For TiTaC2 (P4/mmm), the pressure is varied until the volume per atom comes within 0.020 Å³ of 10.038 Å³. All runs use PBEsol in VASP. Only 0, 5, 10 and 15 GPa can be used as settings.

First run: 10.482 Å³ at 0 GPa. So far the result is too high. Since pressure lowers the volume per atom, the search moves to 10 GPa. The value there is 10.167 Å³. A linear estimate from the last two runs puts the target near 14.1 GPa. The run is made at 15 GPa, the closest available setting. The result is 10.026 Å³. That is within the allowed distance from 10.038 Å³. The search is complete.